**Searching elemental crystals for a wanted shear modulus**

Out of 11 elemental crystals, we want the one with a shear modulus of 41.9 GPa, within 1.0 GPa. Calculations use PET-MAD-S 1.6 in UPET and treat one candidate at a time.

Earlier calculations give the mean nearest-neighbour distance of each candidate, as listed in the table below.

<table>
<tr><th>candidate</th><th>mean nearest-neighbour distance (Å)</th></tr>
<tr><td>Ge (Pm-3m)</td><td>2.6746</td></tr>
<tr><td>Hf (fcc)</td><td>3.1677</td></tr>
<tr><td>Bi (bcc)</td><td>3.4273</td></tr>
<tr><td>Nb (bcc)</td><td>2.8714</td></tr>
<tr><td>Te (P3_221)</td><td>2.8311</td></tr>
<tr><td>Al (fcc)</td><td>2.8243</td></tr>
<tr><td>C (P6_3/mmc)</td><td>1.5377</td></tr>
<tr><td>Se (Pm-3m)</td><td>2.8156</td></tr>
<tr><td>Pd (P6_3/mmc)</td><td>2.7578</td></tr>
<tr><td>Ge (Ia-3)</td><td>2.4329</td></tr>
<tr><td>Sb (R-3m)</td><td>2.9155</td></tr>
</table>

For elemental crystals, earlier results suggest a simple rule: a larger mean nearest-neighbour distance usually means a lower shear modulus. We let this rule steer the search.

We start with Pd and obtain 39.9 GPa. With the value too low, the next choice is Ge (Pm-3m), which has a smaller mean nearest-neighbour distance of 2.6746 Å and gives 37.7 GPa. The value for Ge (Pm-3m) departs from the target, contrary to the guide. The mean nearest-neighbour distance is evidently not the only thing that matters, so we keep searching. As the value falls short of the target, the next candidate is chosen with a smaller mean nearest-neighbour distance. This is Ge (Ia-3) (2.4329 Å), which yields 41.5 GPa. That makes it the crystal we set out to find.